## Finding the biaxial strain in the (0001) plane that gives ScGaIn2O6 (R3) a target minimum direct gap

For ScGaIn2O6 (R3), the biaxial strain in the (0001) plane is varied until the minimum direct gap reaches 2.624 eV within 0.010 eV. All runs use LDA in CP2K. Runs are available only at the following settings: -3.6, -2.4, -1.2 and 0 %.

The initial run is made at -1.2 % and gives 2.650 eV. The result lies above the target. To find the direction, a second run at 0 % is needed, and it gives 2.591 eV. Between -1.2 % and 0 % the result passes the target of 2.624 eV, but both values stay outside the tolerance and no further setting is available. The best result is 2.650 eV, at -1.2 %. A straight line through the two results reaches the target at about -0.7 %.